### Screening crystals of space group P3m1 for a target density

This search covers 9 crystals of space group P3m1 and targets a density of 3.151 g/cm³ within 0.100 g/cm³. The density is calculated for each candidate in turn, with PBE+D3 in CP2K. Each candidate's mean atomic mass is already available, as shown below.

| candidate | mean atomic mass (u) |
|---|---|
| HgPbTe2 | 165.75 |
| Al2GaP3 | 36.10 |
| Al2In4Sb3P3 | 80.95 |
| Al4SbAs3 | 56.81 |
| AlTlAsP | 84.31 |
| In2PN | 68.66 |
| ZnPbTe2 | 131.94 |
| AlGaBP3 | 33.41 |
| CdPbTe2 | 143.70 |

We are guided by a trend from earlier results for crystals of space group P3m1: a higher mean atomic mass mostly comes with a higher density. The first result, for ZnPbTe2, is 5.974 g/cm³. The value is above the target. The next candidate should have a lower mean atomic mass. AlGaBP3 has 33.41 u, and it gives 3.161 g/cm³. The search ends here, since this crystal is the one that matches 3.151 g/cm³.